Search over 10 crystals of space group P-6m2 that contain selenium for a minimum direct gap of 1.889 eV, to within 0.050 eV. Calculations: rev-vdW-DF2 in VASP, one crystal at a time. Table of mean nearest-neighbour distances for the candidates, taken from earlier calculations:

```
candidate	mean nearest-neighbour distance (Å)
MoSeS	2.475
ZnPbSe2	2.596
W2Se3S	2.514
AlSe	2.467
WMo3Se8	2.541
WMo3Te6Se2	2.674
Ga2SeS	2.415
Al2SeS	2.395
W2Te3Se	2.691
WTeSe	2.644
```

For crystals of space group P-6m2 that contain selenium, a larger mean nearest-neighbour distance has mostly gone with a smaller minimum direct gap in earlier results. This guides the choice here.

1. First candidate: Al2SeS, minimum direct gap 2.262 eV.
2. The value is too high, so the next pick has a larger mean nearest-neighbour distance. AlSe, with 2.467 Å, gives 1.893 eV.

Match found: this is the crystal that was looked for. Search closed.